# Searching crystals of space group Cm that contain selenium for a given band gap

One of 11 crystals of space group Cm that contain selenium is to be found whose band gap is 1.906 eV, to within 0.040 eV. PBEsol calculations in GPAW treat one candidate at a time. The formation energy of each candidate is known from earlier calculations and listed below.

```
candidate,formation energy (eV/atom)
Mn2CuSbSe4,-0.1666
HfSn3Se2S6,-0.6557
Mn2CuAsSe4,-0.1267
ZrSn3Se2S6,-0.6503
MnZnTeSe,-0.1653
Li2GeSe3,-0.6428
Tl3AsSeS2,-0.2748
Mg5CdTe5Se,-0.7948
TiSn3Se2S6,-0.5933
Zn6TeSe3S2,-0.6574
Zn5Te4Se,-0.4461
```

In earlier results for crystals of space group Cm that contain selenium, formation energies and band gaps mostly move in opposite directions. A higher formation energy thus suggests a smaller band gap.

For ZrSn3Se2S6, the first candidate, the band gap is 0.282 eV.

The result is below the target. A lower formation energy is needed, so Mg5CdTe5Se (−0.7948 eV/atom) comes next and gives 1.883 eV.

With this result the target 1.906 eV is met, and this crystal is the answer.